Screening crystals of space group Pmm2 for a given formation energy

Among 12 crystals of space group Pmm2, we look for one whose formation energy is −2.25 eV/atom, to within 0.10 eV/atom. Each candidate is calculated separately with SevenNet-l3i5, using SevenNet 0.13.0.

The table below lists the mean atomic mass of each candidate, which is already known.

```
candidate    mean atomic mass (u)
CaTi2PbO6                      44
HfSnPb2O6                      81
CuAg2Sn                        99
TaGeSn2O8                      52
BaTi2PbO6                      54
Ca2NbBiO6                      48
Ba3SrSn4O12                    58
TaWMo2As2P2                    96
Ti6TaNbSi8                     49
SrTi2PbO6                      49
AlIn5As4P2                     80
ZrHfPb2O6                      78
```

The choice is guided by what earlier results show for crystals of space group Pmm2. Within this group, a higher mean atomic mass mostly comes with a higher formation energy.

The first candidate is TaWMo2As2P2, and its formation energy comes out as −0.49 eV/atom. The result is above the target. We therefore choose a candidate with a lower mean atomic mass, namely Ba3SrSn4O12 at 58 u, and obtain −2.18 eV/atom. This is close enough to the target, so we have found the crystal in question.